At which pressure does the mean nearest-neighbour distance of Au4NCl (I-4m2) come to 2.1587 Å, within 0.0030 Å? This was determined from PBEsol calculations in VASP 6.6.1. It should be kept in mind that calculations are possible at 0, 4, 8 and 16 GPa and at no other settings.

Starting at 0 GPa, the result is 2.1921 Å. The value so far is too high. Since pressure usually brings the atoms closer together, the next run uses 4 GPa, which gives 2.1747 Å. The linear estimate based on the last two points is about 7.7 GPa. Since 8 GPa is the nearest setting that can be used, it was run next and yields 2.1593 Å. With this, the tolerance is satisfied and the search was stopped.

The runs are summarized in the following table, in chronological order.

```json
[
  {"pressure (GPa)": 0, "mean nearest-neighbour distance (Å)": 2.1921},
  {"pressure (GPa)": 4, "mean nearest-neighbour distance (Å)": 2.1747},
  {"pressure (GPa)": 8, "mean nearest-neighbour distance (Å)": 2.1593}
]
```